Ga3AlN4 (Pm): the biaxial strain in the (001) plane required for a given band gap

It was to be found at which biaxial strain in the (001) plane the band gap of Ga3AlN4 (Pm) comes to 3.75 eV, within 0.01 eV. For this, calculations were run with G0W0@PBE in VASP 6.6.1. Before these calculations, the structures were relaxed with PBEsol. The settings at which runs are possible are limited to -2.25, -1.5, -0.75 and 0 %.

The first run, at 0 %, gave 3.67 eV. Since the first run already used an extreme setting and its value came out too low, the search could only continue in one direction. The next run was made at -0.75 %, which gave 3.75 eV. This agrees with the target of 3.75 eV within the tolerance. In total, two runs were made.